Finding the strain along [0001] under uniaxial stress that gives CoPd (P3m1) a target uniaxial stress

For CoPd (P3m1) we ask which strain along [0001] under uniaxial stress gives a uniaxial stress of −2.85 GPa within 0.60 GPa. The answer comes from a series of PBE calculations carried out in the unnamed plane-wave code. Our choice is restricted to -2.4, -1.2, +1.2 and +2.4 %, because these are the only settings at which a run can be done.

We start at +1.2 % and obtain 2.83 GPa. The value so far is too high. Since more stretching needs more tensile stress, the next run uses −2.4 %, which gives −6.22 GPa. Drawing a straight line through the last two points, we expect the target at about −1.1 %. At −1.2 %, the nearest setting we can use, the result is −3.01 GPa. This is close enough to −2.85 GPa, so the search is complete after three runs.